Among 11 crystals that contain sulfur, one is sought whose formation energy lies within 0.040 eV/atom of -0.214 eV/atom. The formation energy is obtained candidate by candidate from LDA calculations in VASP. The mean atomic mass of each candidate is already known and is listed below.

```
candidate	structure	mean atomic mass (u)
Cs2Hg2Sb2Se3S3	Cm	103.6
ZnCd4Te2S3	I4mm	86.6
SnPbTeS	Pmm2	121.4
Hg8SeS7	P3m1	119.3
WSeS	P-6m2	98.3
K2PtSeS	Pmmn	76.9
Li7TaS6	R3	30.1
ScCdS2Cl	P2/m	51.4
Hg4Se3S	P-43m	133.9
Hg8Te4SeS3	P3m1	143.1
Ba2GaSbS6	Fm-3m	65.9
```

Earlier results for crystals that contain sulfur show that those with a higher mean atomic mass mostly have a higher formation energy. This guides the choice of candidate.

The first calculation, for Ba2GaSbS6, yields -1.066 eV/atom.

The value lies below the target, so Hg4Se3S, whose mean atomic mass of 133.9 u is higher, is calculated next, giving -0.201 eV/atom.

The result falls within the tolerance of the target, so this is the crystal being sought.